Question: which of 16 crystals of two elements has a band gap of 4.81 eV, within 0.20 eV? The band gap is calculated for one candidate at a time with r2SCAN in Quantum ESPRESSO. The structures used here were first relaxed with rev-vdW-DF2.

Known in advance for all candidates: the mean atomic mass.

```json
[
  {"candidate": "AlN", "structure": "P-6m2", "mean atomic mass (u)": 20.5},
  {"candidate": "SiC", "structure": "zinc blende", "mean atomic mass (u)": 20.0},
  {"candidate": "PdBr2", "structure": "R-3m", "mean atomic mass (u)": 88.7},
  {"candidate": "CoN2", "structure": "CdI2 type", "mean atomic mass (u)": 29.0},
  {"candidate": "PtS2", "structure": "CdI2 type", "mean atomic mass (u)": 86.4},
  {"candidate": "SiC", "structure": "R3m", "mean atomic mass (u)": 20.0},
  {"candidate": "BN", "structure": "P-6m2", "mean atomic mass (u)": 12.4},
  {"candidate": "MnCl2", "structure": "R-3m", "mean atomic mass (u)": 41.9},
  {"candidate": "VS2", "structure": "CdI2 type", "mean atomic mass (u)": 38.4},
  {"candidate": "BP", "structure": "Fmm2", "mean atomic mass (u)": 20.9},
  {"candidate": "BN", "structure": "zinc blende", "mean atomic mass (u)": 12.4},
  {"candidate": "CoO2", "structure": "CdI2 type", "mean atomic mass (u)": 30.3},
  {"candidate": "NiBr2", "structure": "R-3m", "mean atomic mass (u)": 72.8},
  {"candidate": "SiC", "structure": "P-6m2", "mean atomic mass (u)": 20.0},
  {"candidate": "CrS2", "structure": "CdI2 type", "mean atomic mass (u)": 38.7},
  {"candidate": "MoO3", "structure": "Pnma", "mean atomic mass (u)": 36.0}
]
```

For crystals of two elements, mean atomic mass and band gap have mostly moved in opposite directions in earlier results: a higher mean atomic mass, a smaller band gap. Candidates are picked accordingly.

1. The first candidate, PtS2, gives 0.41 eV.
2. Since the value is below the target, BP follows, with its lower mean atomic mass of 20.9 u. It gives 0.17 eV.
3. The value for BP went the wrong way. The mean atomic mass is evidently not the only factor. A lower mean atomic mass should raise the result. Candidate BN (P-6m2) (12.4 u) gives 4.94 eV.

This crystal meets the target within tolerance, found after three runs. End of search.